We search 10 crystals that contain fluorine for a band gap of 8.707 eV, within 0.300 eV. Each candidate is calculated in turn with PW91 in GPAW. The geometries used here come from a prior r2SCAN relaxation. The mean atomic mass of each candidate is already known. It is listed below.

```
candidate,structure,mean atomic mass (u)
KCdCO3F,P-6m2,32.93
K2NiF6,Fm-3m,27.88
AlF3,ReO3 type,20.99
MgF2,rutile,20.77
BeF2,P3_121,15.67
TiF2,fluorite,28.62
K2SiF6,Fm-3m,24.47
K2SnF6,Fm-3m,34.54
KHgCO3F,P-6m2,45.53
Al2Cl3F3,Fmmm,27.16
```

For crystals that contain fluorine, a higher mean atomic mass mostly goes with a smaller band gap. The choice of candidate follows this. The search begins with K2SnF6. The calculated band gap is 5.679 eV. This is too low. A crystal with a lower mean atomic mass is next: Al2Cl3F3, with 27.16 u. It gives 2.307 eV. This goes against the rule of thumb: Al2Cl3F3 moved the value away from the target. So the mean atomic mass alone does not decide it. We continue. To bring the value up, a crystal with a lower mean atomic mass is chosen. This is BeF2 (15.67 u), which gives 8.704 eV. That is within the tolerance, so this crystal is the one sought. The search took three runs.